Among 10 crystals with the half-Heusler structure, one with a volume per atom of 15.20 Å³ within 0.30 Å³ is sought. OFR2 calculations in VASP 6.6.1 treat one candidate at a time.

Known values of mean atomic mass for all candidates:

| candidate | mean atomic mass (u) |
|---|---|
| LiInSn | 80.16 |
| TiAlAu | 90.61 |
| NbCoSi | 59.97 |
| InAuSn | 143.50 |
| HfAlAu | 134.15 |
| InAuPd | 139.40 |
| InNiSn | 97.41 |
| InCuSn | 99.03 |
| NbCoGe | 74.82 |
| ZrAlAu | 105.06 |

The candidates are crystals with the half-Heusler structure. Earlier results for crystals with the half-Heusler structure indicate that a higher mean atomic mass mostly comes with a larger volume per atom, and this guides which candidate is tried.

A first calculation for HfAlAu yields 19.93 Å³. Above target, so a lower mean atomic mass is needed. TiAlAu, at 90.61 u, gives 18.34 Å³. Too high: the search moves to a lower mean atomic mass, choosing NbCoSi (59.97 u). The result is 14.47 Å³. A straight line through the last two results puts the target at a mean atomic mass of about 65.75 u. NbCoGe comes nearest among those left (74.82 u) and gives 15.00 Å³. This matches the target of 15.20 Å³ within the tolerance, so the crystal is the one looked for.